This search looks for the strain along [1-100] under uniaxial stress that gives MnNiGe (P6_3/mmc) a maximum atomic spin moment of 2.70 μB, within 0.01 μB. All runs use PBE in GPAW. The choice is limited to -3, -1.5, 0, +1.5 and +3 %. Runs at other settings are not possible.

Starting point: 0 %. Result: 2.79 μB. Above target. With one point the trend is unknown, so +3 % is tried next. Result: 2.84 μB.

Wrong direction. Next: -1.5 %, on the opposite side. Result: 2.75 μB. The last two points on a straight line give about -4.0 % for the target. The run goes to -3 %, the nearest option, and gives 2.70 μB. This lies within the tolerance. The search ends.